The isotopically pure lattice thermal conductivity at 300 K of P3N5 (Imm2) should come to 99.5 W/(m K) (tolerance 2.0 W/(m K)). The pressure is varied, and each setting is calculated with r2SCAN in VASP 6.6.1. Runs can be done only at 0, 4, 8 and 16 GPa.

First run at 0 GPa: 89.1 W/(m K).

Too low on the first run, which already used an extreme setting. The remaining choices all lie on one side. Trying 4 GPa: 100.7 W/(m K).

This meets the target of 99.5 W/(m K). Search ends.